Setting pressure so that MgZnO2 (P3m1) has the wanted band gap

Search over pressure for MgZnO2 (P3m1): the band gap should come to 2.207 eV within 0.009 eV. Calculations: LAK, VASP. Structures were relaxed beforehand with PBE. Only the settings 0, 2.5, 5, 7.5 and 10 GPa are open for runs.

Initial setting 0 GPa gives 2.159 eV. With the first run at one end of the range and its value too low, there is only one direction left to search. 2.5 GPa comes next and yields 2.207 eV. This meets the target within the tolerance, and no further runs are needed.